## Which biaxial strain in the (001) plane gives the target volume per atom for TaNbV2O10 (Amm2)

I wanted to find the biaxial strain in the (001) plane at which TaNbV2O10 (Amm2) had a volume per atom of 16.00 Å³, to within 0.03 Å³, and ran SevenNet-l3i5+D3(BJ) calculations in SevenNet to find it. The set of settings open to calculation was 0, +1, +2 and +3 %, and nothing else.

The first run, at +2 %, gave 16.44 Å³. With the result too high, I used the fact that stretching a crystal usually gives it more volume to pick the side of the next step. 0 % gave 16.01 Å³. That met the target: at 0 % the value was 16.01 Å³, against 16.00 Å³, after two runs in total.